Goal: a Fermi velocity of 7.277 ×10⁵ m/s (within 0.010 ×10⁵ m/s) for TaNbC2 (R-3m), reached by changing the biaxial strain in the (0001) plane. Calculations were done with LDA in FLEUR MaX-R8.1. Before these calculations, all structures had already been relaxed with PBE. Only the settings 0, +1.2, +2.4 and +3.6 % were available for the runs.

A first run was made at +3.6 % and gave 6.998 ×10⁵ m/s. After the first run at the end of the range gave too low a value, the only settings left were on one side of it. We ran +1.2 % next. The result was 7.093 ×10⁵ m/s. The last step went the right way but not far enough, so the next run was at 0 %, further on. It gave 7.272 ×10⁵ m/s. It lay within the tolerance, and the search stopped there.